Our goal is a mean nearest-neighbour distance of 3.033 Å for MnBi2Te4 (single layer), within 0.002 Å, and the setting we can change is the biaxial strain in its plane. We find it by running PBE calculations in VASP. To answer this, we work with a short list of settings: 0, +1, +2 and +3 %. No other settings can be used for the runs.

We begin at 0 %. This first run gives 3.003 Å. At this point the result is too low. Here a basic fact helps us: stretching a crystal usually moves its atoms apart. Following it, we choose +2 % for the next run and obtain 3.023 Å. If we draw a straight line through the last two results, it meets the target at roughly +3.0 %. We take the closest available setting, +3 %, and get 3.034 Å. This is within the tolerance, so we stop. In total the search needed three runs.